Band gap of ZnS (zinc blende) as a function of shear strain between [001] and [110]

This run series determines the shear strain between [001] and [110] at which the band gap of ZnS (zinc blende) reaches 2.177 eV, within 0.010 eV. Each run is a PBE calculation in FLEUR MaX-R8.1. The crystal structures were relaxed beforehand with PBEsol. The available settings are limited to 0, +2.25, +4.5 and +6.75 %.

Run one uses 0 %. It yields 2.243 eV. With +4.5 %, the second run gives 2.094 eV. It is chosen because the first run, made at the end of the range, gave a value that is too high. Only one side of the range was left to search. A straight line through the last two runs reaches the target at about +2.0 %. The nearest available setting is +2.25 %. The run at +2.25 % gives 2.175 eV. The result is close enough to the target. The search finishes after three runs.